We look for a crystal with a density of 8.0 g/cm³, within 0.3 g/cm³, among 12 crystals of three elements. Candidates are calculated one at a time with PBEsol, using VASP 6.6.1.

For each candidate, the mean atomic mass is already known and is given in the following table.

| candidate | structure | mean atomic mass (u) |
|---|---|---|
| NbVO4 | Pc | 34.6 |
| MnInPd2 | Heusler | 95.6 |
| Ru2ReSi | Heusler | 104.1 |
| Fe2Pd5Pt | P4/mmm | 104.9 |
| Ca3SiO | Pm-3m | 32.9 |
| TiWSi4 | P4/nmm | 57.3 |
| Zn2InHg | F-43m | 111.5 |
| AlInAs2 | P-6m2 | 72.9 |
| Mo3SiO4 | Imm2 | 47.5 |
| CaHfN2 | R-3m | 61.6 |
| AlAg3O3 | R32 | 56.9 |
| MnAuS2 | R-3m | 79.0 |

Since earlier results for crystals of three elements mostly pair a higher mean atomic mass with a higher density, the mean atomic mass of each candidate serves as a guide to its density.

A first calculation for NbVO4 gives a density of 5.3 g/cm³. Since the value is too low, the next choice is CaHfN2, with a higher mean atomic mass of 61.6 u. The result is 8.0 g/cm³. With this result, the search for a crystal near 8.0 g/cm³ is complete.